Which of 11 crystals of two elements has a longitudinal speed of sound of 5.79 km/s, within 0.20 km/s? To answer this, the longitudinal speed of sound was calculated for one candidate at a time with GFN1-xTB in tblite. Listed below is the mean nearest-neighbour distance for each candidate, as known from earlier calculations.

```
candidate    structure  mean nearest-neighbour distance (Å)
Pt7Sn            Fm-3m                                 2.87
BAs        zinc blende                                 2.04
Ge3C5            P-43m                                 1.76
VC           rock salt                                 2.06
SiGe             P-6m2                                 2.46
Si7Sn            P-4m2                                 2.44
AgBr       zinc blende                                 2.74
SiGe3            P-4m2                                 2.48
Si5Sn            I-4m2                                 2.44
AgBr         rock salt                                 2.93
CuBr       zinc blende                                 2.52
```

In earlier results for crystals of two elements, a larger mean nearest-neighbour distance usually came with a lower longitudinal speed of sound. Candidates were selected with this in mind.

1. The search opens with AgBr (zinc blende), whose longitudinal speed of sound comes out at 3.02 km/s.
2. Since the value is below the target, the next choice is Si7Sn, whose mean nearest-neighbour distance is smaller at 2.44 Å. The result is 6.84 km/s.
3. Next, CuBr is chosen, since its mean nearest-neighbour distance of 2.52 Å lies nearest to 2.52 Å, where a straight line through the last two results meets the target. It gives 3.70 km/s.
4. A straight line through the last two results puts the target at a mean nearest-neighbour distance of about 2.47 Å. Of the remaining candidates, SiGe3 comes nearest (2.48 Å) and gives 5.32 km/s.
5. Since the value falls short, a candidate with a smaller mean nearest-neighbour distance comes next. That is SiGe (2.46 Å), which gives 5.90 km/s.

This crystal is therefore the one sought, and the search ends here.